# Setting the mean nearest-neighbour distance of Al2Ru (Fddd) through the biaxial strain in the (001) plane

You want to know what biaxial strain in the (001) plane brings the mean nearest-neighbour distance of Al2Ru (Fddd) to 2.580 Å, give or take 0.001 Å. I find out with optB86b-vdW in VASP 6.6.1. I can run the calculations at -2, -1, 0, +1 and +2 % and at no other settings.

My first run is at −2 %. It gives 2.585 Å. The first run was made at an extreme of the available settings, and the value obtained was too high. Only the settings on one side therefore remain, and −1 % is taken next. It gives 2.580 Å. This meets the target 2.580 Å within the tolerance, so no further runs are needed.